We seek the pressure at which PbSe (rock salt) has a band gap of 0.196 eV, to within 0.010 eV, and we use PBE in ABINIT to find it. Our calculations admit no settings other than 0, 1, 2 and 4 GPa.

We start the search at 0 GPa, which gives 0.434 eV.

An extreme setting starts the search, and its result exceeds the target. This leaves candidates on one side only. Among them, 1 GPa comes next and gives 0.372 eV.

A linear estimate from the last two runs places the target near 3.8 GPa. We run at 4 GPa, the closest available setting, and obtain 0.195 eV.

With this value inside the tolerance, the search stops. It takes three runs in all.